Which biaxial strain in the (0001) plane gives SiGe5N8 (R-3m) the volume per atom we want?

I want the volume per atom of SiGe5N8 (R-3m) to come to 10.098 Å³, within 0.030 Å³, and I search for the biaxial strain in the (0001) plane that achieves this with PBEsol calculations in VASP 6.6.1. Runs are available at 0, +1, +2 and +3 % and at no other setting.

I begin with 0 %, which yields 9.659 Å³.

With the value too low, I look at what we know: stretching a crystal usually gives it more volume. This points me to +2 %, and that run gives 9.993 Å³.

By a straight line through the two most recent points, the target lies at about +2.6 %. At +3 %, the closest setting I can use, I get 10.163 Å³.

The search ends without a match. The target of 10.098 Å³ lies between the results for +2 % and +3 %, which are neighbours, yet both miss the tolerance. I report +3 % as the closest, with 10.163 Å³. Interpolating linearly between the two gives about +2.6 %.